Search among films with (100) faces for a given work function

We search 10 films with (100) faces for a work function of 4.2 eV, within 0.1 eV. One candidate is calculated at a time, with PBEsol in SIESTA 5.4.2. For each candidate, the mean nearest-neighbour distance is known from earlier calculations. The table shows these values.

```
candidate       crystal structure                    film  mean nearest-neighbour distance (Å)
In2BAsP2(100)               I-4m2                   5.7 Å                               2.3098
AlCuAg(100)                  I4mm                   7.8 Å                               2.5714
RhRu5(100)                   C2/m                  19.6 Å                               2.6169
NbMo(100)                    P2/m                   6.5 Å                               2.6239
La2CdRh2(100)              P4/mbm                   7.6 Å                               2.7025
NiPdGe2(100)               Pmn2_1                   7.0 Å                               2.3782
Ta2Al3In3(100)                  –  8 Å, In at the surface                               2.7568
CoNiSi4(100)                 C2/m                  18.5 Å                               2.2903
TiNiSi2(100)               Pmn2_1                   7.6 Å                               2.3863
Cu3Sn(100)                   Pmmn                   8.5 Å                               2.6025
```

Among films with (100) faces, a larger mean nearest-neighbour distance mostly goes with a smaller work function. Earlier results show this, and the search uses it.

First we calculate In2BAsP2(100). The work function is 4.8 eV. This is too high. So a crystal with a larger mean nearest-neighbour distance is next: NiPdGe2(100), with 2.3782 Å. It gives 4.5 eV. The result is above the target. Next is AlCuAg(100), whose mean nearest-neighbour distance is larger, at 2.5714 Å. It gives 3.9 eV. This falls short. The next candidate, TiNiSi2(100), has a smaller mean nearest-neighbour distance of 2.3863 Å. Its result is 4.2 eV. This crystal is the match. The search took four runs.